Finding the pressure that gives LiNbNCl (P-6m2) a chosen lattice parameter a

At which pressure does the lattice parameter a of LiNbNCl (P-6m2) reach 3.06 Å, within 0.01 Å? Calculations with PET-OMat-S in UPET 0.3.1 answer this. The possible settings are 0, 3, 6, 9 and 12 GPa. Values between them were not calculated.

The first run is made at 0 GPa. The result is 3.08 Å.

So far the value was too high. The search moved to 6 GPa because pressure usually shortens the lattice parameters. This run gave 3.04 Å.

A straight line through the last two runs reaches the target at about 3.0 GPa. The nearest available setting is 3 GPa. It gives 3.06 Å.

The search ends at 3 GPa. The value there is 3.06 Å, which meets the target.

All runs are given in the following table. They appear in the order in which they were made.

```json
[
  {"pressure (GPa)": 0, "a (Å)": 3.08},
  {"pressure (GPa)": 6, "a (Å)": 3.04},
  {"pressure (GPa)": 3, "a (Å)": 3.06}
]
```